We want the volume per atom of Si2GeC (I-42d) to be 15.384 Å³, give or take 0.030 Å³. The setting we change is the biaxial strain in the (100) plane. Each run is a PET-OMat-S calculation in UPET 0.3.1. The calculations can be done at -1.5, -0.75, 0, +0.75 and +1.5 %. No other settings are available.

The first run, at -0.75 %, gives 14.957 Å³.

The last value was too low. Since stretching a crystal usually gives it more volume, the right move is toward +0.75 %. The result there is 15.255 Å³.

Draw a straight line through the last two results. It hits the target near +1.40 %. We run at +1.5 %, the closest setting we have, and get 15.396 Å³.

This is close enough to the target of 15.384 Å³, and we stop after three runs.